Finding the share of In replaced by Al that gives GaIn3Te4 (I-42m) a chosen density

For GaIn3Te4 (I-42m), the density should reach 5.4 g/cm³, within 0.1 g/cm³. The task is to find the share of In replaced by Al at which this happens. Each run is an AM05 calculation in SIESTA. The calculations can only be done at 0, 33.3, 66.7 and 100 %.

The first calculation is at 0 %. The result is 6.2 g/cm³. A value above the target at the end of the range leaves only one direction open. The run with 33.3 % comes next and gives 5.9 g/cm³. A straight line through the last two runs reaches the target at about 89 %. The nearest available setting is 100 %. It gives 5.1 g/cm³. The last two runs define a straight line. This line reaches the target at roughly 75 %. The run at the nearest setting, 66.7 %, gives 5.5 g/cm³. This result is within the tolerance of the target. The search ends here.